# Selecting among crystals of three elements by Debye temperature

Which of 14 crystals of three elements has a Debye temperature of 599 K, within 30 K? The Debye temperature is calculated with PET-MAD-S 1.6 in UPET, one candidate at a time. Earlier calculations provide the mean nearest-neighbour distance of all candidates. They are listed here.

\begin{tabular}{lrr}
\hline
candidate & structure & mean nearest-neighbour distance (Å) \\
\hline
Ti3CN2 & P-3m1 & 2.1215 \\
Nb4WSi5 & R-3m & 2.5384 \\
Ti3VC4 & I4/mmm & 2.1367 \\
Ag2SiSn & Pmn2\_1 & 2.6933 \\
K2SeS2 & Cmc2\_1 & 2.6480 \\
Ti3VB4 & Pm & 2.0585 \\
Ge6TeSe5 & C2/m & 2.6461 \\
HfNbN2 & P-6m2 & 2.2274 \\
BaPH & R3m & 1.9052 \\
Hf2TiC3 & I4/mmm & 2.2254 \\
Zn5Cd2S7 & R3m & 2.3569 \\
Cd5Pb3Te8 & Cm & 2.8791 \\
Hf4CN3 & Pm-3m & 2.2798 \\
Pd2GeSn & Pmn2\_1 & 2.5824 \\
\hline
\end{tabular}

Earlier data on crystals of three elements show that the Debye temperature is mostly lower where the mean nearest-neighbour distance is larger. This holds for crystals of three elements and directs the search. A first calculation for Ag2SiSn yields 161 K. Since the value is below the target, Hf2TiC3 is chosen for its smaller mean nearest-neighbour distance of 2.2254 Å. Its result is 596 K. This crystal meets the target of 599 K, so the search stops here.